This report follows a search among 9 crystals that contain phosphorus. The target is an effective hole mass of 2.62 mₑ within 0.03 mₑ, and we calculate each candidate with LDA in VASP 6.6.1.

Earlier calculations provide the band gap of each candidate, listed below.

\begin{tabular}{lrr}
\hline
candidate & structure & band gap (eV) \\
\hline
AlInAsP & Pm & 0.9 \\
AsPI6 & R3 & 1.7 \\
Al3GaAsP3 & R3m & 1.2 \\
AlIn2As2P & Cm & 0.7 \\
SbPO5 & C2/c & 3.0 \\
Al3AsP2 & I-4m2 & 1.3 \\
Zn2SiGeP4 & I-4 & 1.0 \\
AlIn7As2P6 & Pm & 0.6 \\
Al3AsP2 & P3m1 & 1.2 \\
\hline
\end{tabular}

Earlier results for crystals that contain phosphorus show that those with a larger band gap mostly have a larger effective hole mass, and this guides the choice.

Our first calculation, for AlIn7As2P6, yields an effective hole mass of 0.12 mₑ.

We are below the target and move to a larger band gap: SbPO5, at 3.0 eV, yields 2.62 mₑ.

With this result the crystal matches 2.62 mₑ, and the search stops after two runs.